Screening sheets that contain selenium by electron affinity

Among 8 sheets that contain selenium, we look for one with an electron affinity of 4.750 eV within 0.050 eV. PBEsol+D3(BJ) calculations in PySCF 2.15.1 handle one candidate after the other. We take the crystal structures from relaxations carried out with PBE+D3(BJ).

Each candidate already has a band gap from earlier calculations. The table collects these values.

\begin{tabular}{lrr}
\hline
candidate & form & band gap (eV) \\
\hline
InSe & 3 layers & 0.676 \\
SnSeS & single layer & 0.874 \\
In2SeS & 2 layers & 1.107 \\
BiSb3Te4Se2 & single layer & 0.681 \\
Al2SeS & 2 layers & 1.601 \\
Bi2Se3 & 2 layers & 0.466 \\
GeSnSe2S2 & single layer & 0.221 \\
GaSe & turned 180°, Se over Ga & 1.385 \\
\hline
\end{tabular}

Among sheets that contain selenium, a larger band gap mostly goes with a smaller electron affinity, according to earlier results. The search uses this to pick candidates.

The search begins with Al2SeS, which gives 4.164 eV. To raise the value, the next candidate is In2SeS, with a smaller band gap of 1.107 eV. It gives 4.719 eV. This is the crystal the search looks for, so the search stops.